To settle which pressure yields a mean nearest-neighbour distance of 2.4891 Å for CdS (P6_3mc), within 0.0030 Å, a series of PET-MAD-S 1.6 calculations was run in UPET. Runs are available at 0, 1.5, 3 and 4.5 GPa and at no other settings.

To begin with, a run at 0 GPa gives 2.5440 Å.
It is known that pressure usually brings the atoms closer together. Since the value found so far is too high, the search shifts accordingly to 3 GPa, where the result is 2.5056 Å.
On a linear estimate, the target lies at about 4.3 GPa. The nearest setting that can be used is 4.5 GPa, and it gives 2.4889 Å.
This result is close enough to the target of 2.4891 Å, and the search stops.

Gathered in one place, the runs look like this, listed from first to last.

| pressure (GPa) | mean nearest-neighbour distance (Å) |
|---|---|
| 0 | 2.5440 |
| 3 | 2.5056 |
| 4.5 | 2.4889 |